At what pressure does HfTe2 (CdI2 type) attain a lattice parameter a of 3.9420 Å, to within 0.0020 Å? Calculations with r2SCAN+D3(BJ) in the unnamed plane-wave code are used to answer this. Calculations are available only at the following settings: 0, 0.5, 1 and 1.5 GPa.

The first run, at 1.5 GPa, gives 3.9293 Å. The result up to this point is too low. Given that pressure usually shortens the lattice parameters, the setting 0.5 GPa is examined next. It gives 3.9570 Å. The last two results, joined by a straight line, point to about 1.04 GPa. Calculation at the nearest available setting, 1 GPa, returns 3.9430 Å. This agrees with the target of 3.9420 Å within the tolerance, and the search ends after three runs.